The goal is to find which of 11 crystals that contain boron has a volume per atom of 17.9 Å³, within 0.4 Å³. The volume per atom is calculated with PBE in VASP 6.6.1, one candidate at a time.

For all candidates, the mean atomic mass is already available. The following table lists it.

| candidate | structure | mean atomic mass (u) |
|---|---|---|
| ZrB2 | rutile | 37.6 |
| Al3B2Sb | P6/mmm | 37.4 |
| Al2B4Bi | P4/mmm | 43.7 |
| BP3 | Cu3Au type | 25.9 |
| SrAg2B2 | C2/m | 65.0 |
| Al3B2P | P-3m1 | 22.3 |
| B3C | Im-3m | 11.1 |
| RhB4 | Pm-3m | 29.2 |
| B3F2 | P6_3/mmc | 14.1 |
| InBS2 | P6_3/mmc | 47.4 |
| CsB | CsCl type | 71.9 |

We use a trend to guide the search. For crystals that contain boron, earlier results link a higher mean atomic mass to a larger volume per atom in most cases.

The first candidate is CsB. Its volume per atom comes out as 33.0 Å³.

This is too high. The next choice is BP3, which has a lower mean atomic mass of 25.9 u. Its result is 12.7 Å³.

A straight line through the last two results puts the target at a mean atomic mass of about 37.7 u. Of the remaining candidates, ZrB2 comes nearest, with 37.6 u. It gives 14.7 Å³.

The last result is below the target. So I looked for a higher mean atomic mass. InBS2 has a mean atomic mass of 47.4 u and gives 16.8 Å³.

Since the value is too low, the search moves to a higher mean atomic mass. The next candidate is SrAg2B2, with 65.0 u. It gives 17.7 Å³.

The target of 17.9 Å³ is met within the tolerance. The search over crystals took five runs.